# How I found the strain along [010] under uniaxial stress for a chosen volume per atom in Co4Ni4Si3Ge (Pm)

Here the goal is a volume per atom of 11.081 Å³ for Co4Ni4Si3Ge (Pm), to within 0.005 Å³, by adjusting the strain along [010] under uniaxial stress. I did the calculations with PET-OMat-S in UPET. Keep in mind that I can only compute at -2, -1, 0, +1 and +2 %.

I started at 0 % and got 11.021 Å³. The current value is too low. I went to +2 % because stretching a crystal usually gives it more volume, and that run returned 11.084 Å³. That meets the target within the tolerance, after two runs.